## Strain along [001] under uniaxial stress as a control on the uniaxial stress of Zr2HfTiSi4 (Pm)

At which strain along [001] under uniaxial stress does the uniaxial stress of Zr2HfTiSi4 (Pm) reach 2.3 GPa, within 0.5 GPa? I answer this question with calculations using PBE in VASP. Calculations are available only at the following settings: -2, -1, +1 and +2 %.

A first calculation at +2 % yields 5.0 GPa. It is known that more stretching needs more tensile stress. With the current value too high, this points me towards -1 %, where the result is -2.7 GPa.

From the last two runs, a linear estimate puts the target at roughly +0.9 %. At +1 %, the nearest available setting, the result is 2.6 GPa. That is close enough to 2.3 GPa, and the search is complete.